The biaxial strain in the (001) plane that gives HfTi3O8 (C2/m) a chosen minimum direct gap

The task is to find a biaxial strain in the (001) plane for HfTi3O8 (C2/m). At that biaxial strain in the (001) plane, the minimum direct gap should be 1.82 eV, within 0.01 eV. Calculations with PBE in GPAW answer this. The settings at which a calculation may be performed are restricted to 0, +1.2, +2.4 and +3.6 %.

At 0 %, the first run yields 1.94 eV.

The first value was too high. It came from a setting at the end of the range. Every other setting lies on the same side. We try +1.2 % and get 1.88 eV.

Draw a straight line through the last two results. It meets the target near +2.4 %. The closest setting is +2.4 %, which gives 1.85 eV.

A linear estimate from the last two runs points to about +3.6 %. The run at +3.6 % is the nearest possible. Its value is 1.82 eV.

The target is met within the tolerance. That ends the search after four runs.